The question is which of 11 crystals that contain gadolinium has a bulk modulus of 133.4 GPa, within 4.0 GPa. The bulk modulus is calculated for one candidate at a time with MACE-MPA-0 in MACE 0.3.16.

From earlier calculations, the formation energy of each candidate is already known:

| candidate | formation energy (eV/atom) |
|---|---|
| GdAgS2 (R3m) | −1.11 |
| SrGdCuO4 (I4mm) | −2.34 |
| GdYH2O4 (Pm) | −2.78 |
| CeGdCuO4 (Cmcm) | −2.84 |
| GdY3Ni4Sb4 (P-43m) | −0.90 |
| GdCdHg (P6_3/mmc) | −0.40 |
| SmGd (NiAs type) | −0.01 |
| GdTiO3 (cubic perovskite) | −3.20 |
| Gd4BiSbO4 (Pmmn) | −2.76 |
| GdY2SbC (P4/mmm) | −0.67 |
| GdAl3Ni (I4mm) | −0.57 |

For crystals that contain gadolinium, earlier results show that the bulk modulus is mostly lower where the formation energy is higher, so the search follows that trend. GdCdHg was calculated first and gives a bulk modulus of 55.5 GPa. That is too low, so the next candidate should have a formation energy that is lower: SrGdCuO4, with −2.34 eV/atom. It gives 133.7 GPa. This is the one we were after, which ends the search after two runs.